### Search over strain along [11-20] under uniaxial stress for a chosen mean nearest-neighbour distance in Mg5Zn2O7 (R-3m)

Runs with PBEsol in VASP 6.6.1 are used to find the strain along [11-20] under uniaxial stress at which Mg5Zn2O7 (R-3m) has a mean nearest-neighbour distance of 2.097 Å, to within 0.002 Å. Calculations are available only at the following settings: 0, +1.5, +3 and +4.5 %.

A first calculation at 0 % gives 2.107 Å. The search proceeds to +3 % and obtains 2.086 Å. This follows from the first run, made at the edge of the range, having returned too high a value, which left only one side to explore.

Drawing a straight line through the last two results gives about +1.4 % for the target. The run is made at +1.5 %, the nearest available setting, and yields 2.097 Å. This value is acceptable, being within the tolerance, and the search concludes with three runs in all.